### Ba2MnHgO4 (P4/mmm): setting the mean nearest-neighbour distance by means of the strain along [001] under uniaxial stress

A search was made for the strain along [001] under uniaxial stress at which the mean nearest-neighbour distance of Ba2MnHgO4 (P4/mmm) equals 2.3061 Å to within 0.0008 Å, using PBE as implemented in VASP. Only the settings -0.8, 0, +0.8 and +1.6 % can be examined, as the runs are restricted to these values.

A first run at +0.8 % produces 2.3111 Å. It is known that stretching a crystal usually moves its atoms apart. As the result so far was too high, the search continued with -0.8 %, yielding 2.3005 Å. A straight line through the last two results reaches the target at about +0.05 %. The nearest available setting is 0 %, which gives 2.3058 Å. That result falls within the tolerance, which brought the search to an end.